Goal: find the biaxial strain in the (0001) plane at which GaInO3 (P6_3/mmc) has an effective hole mass of 1.88 mₑ within 0.01 mₑ, using mBJ calculations in VASP. Geometries come from an earlier relaxation with PBEsol. At settings other than -2, 0, +1 and +2 %, no runs can be done.

Starting at 0 % yields 1.92 mₑ.

One point cannot show which way lowers the value, so a second run is made at +2 %: 1.86 mₑ.

By a linear estimate, the target lies at about +1.3 %. Running at the nearest setting, +1 %, yields 1.89 mₑ.

The target of 1.88 mₑ is met within the tolerance, and the search is complete after three runs.